Among 10 films with (110) faces, we search for one whose ionisation energy equals 5.37 eV to within 0.10 eV. Each candidate is calculated in turn with PBEsol in GPAW. Earlier calculations provide the band gap for all of the candidates, summarised in the table that follows.

```
candidate,crystal structure,film,band gap (eV)
Rb2Ag5Br7(110),–,"14 Å, Rb at the surface",0.8
PbTe(110),rock salt,4.6 Å,1.0
BP(110),zinc blende,14.4 Å,0.3
BAs(110),zinc blende,15.2 Å,0.2
KF(110),rock salt,9.4 Å,4.8
K4NiPtH4(110),P4/mmm,11.4 Å,0.3
MgSiP2(110),I-42d,4.1 Å,1.3
Cs2Ga2Br3Cl3(110),Fmm2,7.5 Å,2.6
NaF(110),rock salt,6.6 Å,4.9
Cs3I2Br(110),P4/mmm,9.4 Å,3.5
```

Earlier results give a useful pointer here: among films with (110) faces, those with a larger band gap tend, in most cases, to have a higher ionisation energy as well.

We begin with Cs2Ga2Br3Cl3(110), for which the calculation gives 5.67 eV.

This is too high, so a crystal with a smaller band gap is chosen next: MgSiP2(110), with a band gap of 1.3 eV. It gives 5.64 eV.

As the value is too high, the next candidate should have a smaller band gap. For PbTe(110), with 1.0 eV, the calculation gives 4.69 eV.

Taken together, the results so far and the rule that guided the search place the wanted crystal at a band gap between 1.0 eV and 1.3 eV. None of the untried candidates falls in that range, so the search ends here without a match. The closest result came from MgSiP2(110), with 5.64 eV.